Screening of aluminium-doped crystals by maximum gap near the Fermi level

Calculations with PBE in GPAW were made, one candidate at a time, to find which of 11 aluminium-doped crystals had a maximum gap near the Fermi level of 0.36 eV within 0.08 eV.

Earlier calculations had already given the distance to the site's neighbours of every candidate. These values are listed below.

| candidate | crystal structure | defect | mean distance to neighbours (Å) |
|---|---|---|---|
| YNbSi2O8 | I-4 | Al-doped, cell of 24 atoms | 1.808 |
| MgZrN2 | R-3m | Al-doped, cell of 28 atoms | 2.180 |
| MnHgTe2 | P-4m2 | Al-doped, cell of 32 atoms | 2.684 |
| SnC7 | P-43m | Al-doped, cell of 32 atoms | 1.834 |
| ZnSnBr6 | – | Al-doped, sheet, cell of 32 atoms | 2.520 |
| ZnGeO3 | R-3 | Al-doped, cell of 40 atoms | 1.939 |
| Cs2SnCl6 | Fm-3m | Al-doped, cell of 36 atoms | 2.337 |
| Si7Ge | P-43m | Al-doped, cell of 64 atoms | 2.432 |
| Zn5Te3Se2 | R3m | Al-doped, cell of 30 atoms | 2.679 |
| SiGe | Cm | Al-doped, cell of 24 atoms | 2.462 |
| SiC | I-4m2 | Al-doped, +0.5% biaxial strain in the (001) plane, cell of 32 atoms | 1.995 |

The candidates were ordered using earlier results for aluminium-doped crystals: in those, a larger distance to the site's neighbours mostly meant a smaller maximum gap near the Fermi level.

The calculation for Al-doped SiC, taken first, gave 1.37 eV. The result was too high. Next came Al-doped Si7Ge, with a larger distance to the site's neighbours of 2.432 Å, which gave 0.40 eV. Its result matched 0.36 eV within the tolerance, which made it the crystal looked for.